Screening single layers by effective electron mass

The task is to find, among 10 single layers, a crystal with an effective electron mass of 0.686 mₑ, to within 0.030 mₑ. Each candidate is calculated separately with vdW-DF-C09 in SIESTA 5.4.2.

The band gap of each candidate has been calculated before. These results are collected below.

```
candidate  band gap (eV)
In4Se3S              1.7
In4SeS3              1.9
TiSeS                0.4
In2SbCl              1.1
In2SbF               0.7
InS                  2.0
CrClO                0.6
In2SbBr              1.1
In2SbI               1.0
In2SeS               1.8
```

Among single layers, a larger band gap has mostly gone with a smaller effective electron mass in earlier results. This helps us decide which candidate to try.

Our first calculation is for In2SbCl. The effective electron mass is 0.282 mₑ. We are below the target, so the next crystal should have a smaller band gap. TiSeS fits, with 0.4 eV, and gives 0.830 mₑ. A straight line through the last two results puts the target at a band gap of about 0.6 eV. Of the crystals left, CrClO comes nearest, with 0.6 eV. It gives 0.885 mₑ. With CrClO we moved away from the target, not toward it. The band gap is a guide, not a rule, so the search continues. We are above the target, so the next crystal should have a larger band gap. In2SbI fits, with 1.0 eV, and gives 0.675 mₑ. That is close enough to 0.686 mₑ, and the search ends with this crystal.